## The volume per atom of ZnCdTeSe (R3m) as a function of biaxial strain in the (0001) plane

Our task is to find the biaxial strain in the (0001) plane that brings the volume per atom of ZnCdTeSe (R3m) to 28.3 Å³, within 0.1 Å³. Each trial is a calculation with Stillinger-Weber, run in LAMMPS. Only a fixed set of settings can be run: -1.6, -0.8, 0, +0.8 and +1.6 %.

We start at 0 %. The result is 28.1 Å³.

Here the result is too low. Since stretching a crystal usually gives it more volume, we can tell where to look rather than guess. The next run uses +0.8 %, and it yields 28.4 Å³.

This is within the tolerance of the target, so the search ends after two runs.

For exactly 28.3 Å³, interpolation between the runs suggests a setting of about +0.533 %.